**Control of the mean nearest-neighbour distance of LiGaS2 (I-42d) through the share of S replaced by Se**

I searched for the share of S replaced by Se at which the calculated mean nearest-neighbour distance of LiGaS2 (I-42d) equals 2.402 Å within 0.006 Å. All runs used SevenNet-0 in SevenNet. Only a fixed set of settings could be run, namely 0, 25, 50, 75 and 100 %.

I began at 100 %, which gave 2.481 Å. At the extreme setting used first, the result came out too high. This left settings on one side only, and the following run, at 50 %, gave 2.388 Å. Because the target lies between the results for 50 % and 100 %, the next setting was 75 %, giving 2.404 Å. This is within the tolerance, so the search ended there after three runs.